# A target electron affinity among films with (11-20) faces that contain sulfur

One candidate at a time, HSE06@PBE runs in GPAW 26.7.0 look for a crystal among 8 films with (11-20) faces that contain sulfur with an electron affinity of 3.748 eV, within 0.070 eV. Structures come from an earlier relaxation with r2SCAN.

Each candidate's band gap, taken from earlier calculations:

```
candidate       crystal structure    film  band gap (eV)
Zn3SeS2(11-20)               P3m1   5.8 Å            3.4
CsLuS2(11-20)                R-3m   8.1 Å            3.4
CdZnS2(11-20)                P3m1   5.9 Å            3.3
NaBiS2(11-20)                R-3m  16.3 Å            2.3
KLuS2(11-20)                 R-3m   6.0 Å            3.1
HgPbS2(11-20)                 R3m   6.1 Å            2.1
GaInS3(11-20)                 R3c   6.4 Å            2.1
YTlS2(11-20)                 R-3m   7.9 Å            2.5
```

For films with (11-20) faces that contain sulfur, earlier results suggest that the electron affinity is mostly smaller where the band gap is larger, so the choice follows the band gap.

First up is NaBiS2(11-20), at 3.025 eV. The result is too low. Next comes HgPbS2(11-20), whose band gap is smaller (2.1 eV). It gives 3.762 eV. The result meets the target of 3.748 eV, which ends the search with this crystal.